**ScAlInN3 (Imm2): finding the strain along [001] under uniaxial stress that gives the wanted minimum direct gap**

This search looks for the strain along [001] under uniaxial stress giving ScAlInN3 (Imm2) a minimum direct gap of 2.766 eV, with a tolerance of 0.007 eV. Each run is an r2SCAN calculation in VASP. Before these calculations, all structures were relaxed with PBEsol. Only -1.5, -1, -0.5 and 0 % are on offer as run settings.

We begin at 0 %, which gives 2.631 eV. Value too low on the first run, at the limit of the range. With only one side left to try, −0.5 % is the obvious next step. It returns 2.677 eV. A straight line through the last two runs reaches the target at about −1.47 %. The nearest setting available is −1.5 %, which gives 2.767 eV. This meets the target of 2.766 eV to within the tolerance, and the search ends.